Finding the strain along [100] under uniaxial stress at which NbMnNiIr (Pmm2) reaches a target density

The question is at what strain along [100] under uniaxial stress the density of NbMnNiIr (Pmm2) equals 11.626 g/cm³, give or take 0.005 g/cm³. Each run is a MACE-MPA-0 calculation in MACE. Calculations can be done at -1, -0.5, 0, +0.5 and +1 % and at no other setting.

We start at +0.5 % and get 11.552 g/cm³.

We are too low at the moment. Since stretching a crystal usually lowers its density, -0.5 % is the sensible next step. It comes out at 11.600 g/cm³.

The linear estimate from the last two runs is about -1.04 %. The closest available setting is -1 %, and it gives 11.626 g/cm³.

This meets the target, and we stop.